We seek the biaxial strain in the (0001) plane at which Co3GeSnS2 (R-3m) has a volume per atom of 14.528 Å³, to within 0.010 Å³, and we use PET-OMat-S in UPET to find it. The calculations cover only the settings -1.5, -1, -0.5 and 0 %.

A first calculation at 0 % returns 14.812 Å³. So far the value is too high. Given that stretching a crystal usually gives it more volume, the search turns to -0.5 %, where the calculation yields 14.718 Å³. The last two runs, joined by a straight line, point to roughly -1.51 %. We choose -1.5 %, the nearest available setting, and find 14.527 Å³. This lies within the tolerance, and the search ends after three runs.